Searching crystals that contain calcium for a given volume per atom

For 15 crystals that contain calcium I look for a volume per atom of 18.9 Å³, allowing 0.6 Å³. The volume per atom is calculated in UPET with PET-OMat-S, one candidate after another. The mean atomic mass of each candidate is already known and is listed below.

\begin{tabular}{lrr}
\hline
candidate & structure & mean atomic mass (u) \\
\hline
CaCu4As2 & R-3m & 63.44 \\
Ca3La3Sn2 & Pmmm & 96.80 \\
Ca2ZnP2 & I4/mmm & 41.50 \\
Rb2CaMgF6 & Fm-3m & 34.93 \\
CaMgTa2N4 & I-4m2 & 60.29 \\
CaCo2S4 & spinel & 40.88 \\
CaSnF6 & R-3 & 34.10 \\
Ca4As2O & I4/mmm & 46.59 \\
CaMg2CdI2N2 & Cmm2 & 60.36 \\
BaCaWMoO8 & I-4 & 48.77 \\
CaMnO3 & I4/mcm & 28.60 \\
SrCaTi2O6 & Amm2 & 31.94 \\
Ca3Ag2AuSb2P & Pm & 89.72 \\
CaMnSb2 & I4/mmm & 84.63 \\
SrCaTaAlO6 & F-43m & 43.16 \\
\hline
\end{tabular}

For crystals that contain calcium, earlier results show that a larger volume per atom mostly comes with a higher mean atomic mass. This guides my choice among the candidates.

The first candidate is Ca4As2O, and its volume per atom comes out as 23.1 Å³. Too high. I therefore pick SrCaTi2O6, whose mean atomic mass is lower at 31.94 u, and obtain 12.2 Å³. On a straight line through the last two results the target lies at a mean atomic mass of about 40.95 u, so I go to CaCo2S4, which comes nearest among the rest at 40.88 u. It yields 18.5 Å³. This crystal fits 18.9 Å³, and it ends the search after three runs.